## Choosing among crystals that contain gallium to match a set minimum direct gap

The aim is to find a crystal among 13 crystals that contain gallium whose minimum direct gap is 4.92 eV, accurate to 0.20 eV. Candidates are run one at a time with mBJ in VASP 6.6.1. Before these calculations, all structures had been relaxed using PBE.

We already have the mean atomic mass for all the candidates. It is given in the table below.

```
candidate,structure,mean atomic mass (u)
Rb6AlGaO6,Cm,50
ScGaO3,P6_3/mmc,33
AlGaN2O8,C2,21
Ga4SbAs3,Amm2,78
YAl2GaN4,Cmmm,34
GaInN2,R3m,53
GaInAs2,P3m1,84
Ga2O3,P-3m1,37
GaInAg2S4,I-4,66
Ga2InAs2P,P3m1,73
Ga2AsP,P-4m2,61
Al3GaAs3P,R3m,51
Y2Sc3Ga2N7,Imm2,39
```

The choice is guided by earlier results for crystals that contain gallium, in which candidates with a higher mean atomic mass mostly have a smaller minimum direct gap. We start with GaInAg2S4, which gives 1.71 eV. Too low, then, so we look for a lower mean atomic mass and pick Ga2O3 (37 u). The result is 4.56 eV. The last two results, taken on a straight line, reach the target at a mean atomic mass of approximately 33 u. The candidate closest to this value is ScGaO3 (33 u), for which the result is 4.92 eV. The result meets the target of 4.92 eV, so this is the crystal we wanted.